We search 16 crystals that contain gallium for a mean nearest-neighbour distance of 2.88 Å, within 0.03 Å. Each candidate is calculated in turn with PET-OMat-S in UPET 0.3.1. The known mean atomic mass of the candidates is as follows.

```
candidate    structure  mean atomic mass (u)
AlGa2As3          Imm2                  65.2
AlGaIn2Sb4        P3m1                 101.7
Sc4Ga3BN8           Pm                  32.0
LiMgGa2Ge2        P3m1                  52.7
Ga2Ag3Au3        P-6m2                 131.7
ScGaInN3          C2/m                  45.3
GaFe2Co          F-43m                  60.1
GaIn2Bi3         I-4m2                 154.4
Al3GaSbAs2P         Cm                  56.7
VGaSb           P3_112                  80.8
AlGa3P4           Amm2                  45.0
GaB2Sb2As         Imm2                  68.3
Nb2GaC        P6_3/mmc                  66.9
Ga8P3N5           P3m1                  45.0
AlGa2InAs4        Amm2                  72.6
Al3Ga3As2N4         Cm                  41.3
```

Earlier work on crystals that contain gallium shows a trend. A higher mean atomic mass mostly comes with a larger mean nearest-neighbour distance. The next candidate is chosen with this in mind. For AlGa2As3, the first candidate, the mean nearest-neighbour distance is 2.48 Å. Too low. The next candidate should have a higher mean atomic mass. AlGaIn2Sb4, at 101.7 u, gives 2.76 Å. The last two results suggest, on a straight line, a mean atomic mass of about 117.3 u. So Ga2Ag3Au3 comes next, with 131.7 u. It gives 2.89 Å. This is the crystal that was sought.